For CaSiO3 (cubic perovskite), the strain along [001] under uniaxial stress is sought at which the minimum direct gap equals 6.047 eV, within 0.010 eV. Calculations with r2SCAN, carried out in VASP, provide the answer. Calculations can be performed only at the following settings: -4.5, -3, -1.5 and 0 %.

The search begins at −1.5 %, where the value obtained is 5.964 eV. The value falls short of the target. One run alone does not indicate the direction of change, so a further run follows at −4.5 %, giving 6.139 eV.

Drawing a straight line through the two most recent results, one expects the target at roughly −2.9 %. At −3 %, the nearest setting to this, the value is 6.053 eV. The target is reached at −3 %, with 6.053 eV. A total of three runs was needed.